Task: find the isotropic strain at which MgO (rock salt) has a band gap of 5.54 eV (tolerance 0.04 eV). Calculations are run with r2SCAN in the unnamed code. Runs are possible only at the following settings: 0, +0.5, +1, +1.5, +2, +2.5 and +3 %.

The first run is made at +1 %. Result: 5.39 eV. The value is below the target. A second run at +2 % is made to find the direction and gives 5.10 eV.

The linear estimate is about +0.48 %. Nearest setting: +0.5 %. Result: 5.53 eV. This falls within the tolerance, so no further settings were tried.